## Log: screening crystals of two elements by maximum zone-centre phonon frequency without LO shift

I want to find which of 11 crystals of two elements has a maximum zone-centre phonon frequency without LO shift of 190.40 cm⁻¹, within 30.00 cm⁻¹. I calculate the maximum zone-centre phonon frequency without LO shift for one candidate at a time with PBE+D3(BJ) in VASP. Known beforehand for all candidates: the mean atomic mass, as follows.

```
candidate          mean atomic mass (u)
SiC (zinc blende)                 20.05
GaS (P-6m2)                       50.89
AgI (zinc blende)                117.39
YI3 (P-31m)                      117.40
CaBr2 (rutile)                    66.63
BN (zinc blende)                  12.41
VS2 (CdI2 type)                   38.35
SrCd (CsCl type)                 100.02
CdCl2 (P6_3mc)                    61.10
MgI2 (R-3m)                       92.70
Sc2Se3 (R-3m)                     65.37
```

For crystals of two elements, earlier results suggest that when the mean atomic mass is higher, the maximum zone-centre phonon frequency without LO shift is mostly lower. That guides my next pick. I started with VS2 and got 449.71 cm⁻¹. That is too high, so next is a crystal with a higher mean atomic mass: CaBr2, at 66.63 u. It gives 205.99 cm⁻¹. Good enough: this crystal meets the target, and it took two runs.